Calculations with PET-MAD-S 1.6 in UPET 0.3.1 seek the pressure at which the lattice parameter c of Ge2SiN4 (Cc) equals 5.7177 Å, within 0.0060 Å. Calculations are available only at 0, 4, 8 and 16 GPa.

The search starts at 4 GPa. This gives 5.7448 Å. The last result was too high. In general, pressure usually shortens the lattice parameters. This led to 8 GPa as the next setting, with a result of 5.7146 Å. This is close enough to the target. The search took two runs in all. Between the runs, an interpolation puts exactly 5.7177 Å at about 7.59 GPa.